The aim was to find the strain along [0001] under uniaxial stress that brings the density of MoN (NiAs type) to 9.337 g/cm³, within 0.007 g/cm³. I calculated it with LDA in CP2K 2026.2. Calculations are possible at 0, +0.75, +1.5 and +2.25 % only, and at no other setting.

The first run, at +2.25 %, gives 9.321 g/cm³. The current value is too low. From physics, stretching a crystal usually lowers its density. The next setting is therefore +1.5 %, and there the value is 9.357 g/cm³. I stopped without a setting that matches. The target, 9.337 g/cm³, falls between the results at +1.5 % and +2.25 %, which are adjacent, and neither is close enough. The nearest result belongs to +2.25 % and is 9.321 g/cm³. Joining the two results by a straight line, I estimate that 9.337 g/cm³ would be reached at about +1.92 %.